This brief records a search for the strain along [0001] under uniaxial stress that brings the transverse strain of Mg5ZnTe6 (P-31m) to -0.42 %, to within 0.05 %, using HSE06 as implemented in the unnamed code. The runs were restricted to -2, -1, +1 and +2 %, and no other settings can be evaluated.

Starting at -1 %, the value obtained is 0.24 %. At this stage the result is too high. It is known that a crystal that is stretched in one direction usually shrinks across it. The search therefore moves to +1 %, where the value is -0.23 %.

A linear estimate from the last two results places the target near +1.8 %. At +2 %, the closest setting available, the value is -0.45 %. This lies within the tolerance, and the search ends here.